I search for the share of Zr replaced by Hf that gives ScZr3N (Cmcm) a volume per atom of 18.16 Å³, within 0.04 Å³. The runs use PBEsol in VASP. I can run the calculations at 0, 33.3, 66.7, 83.3 and 100 % and at no other settings.

My first run is at 83.3 %. It gives 18.02 Å³. Too low so far, and one point does not show which way to move. A second run at 66.7 % gives 18.14 Å³. This meets the target 18.16 Å³ within the tolerance, so no further runs are needed.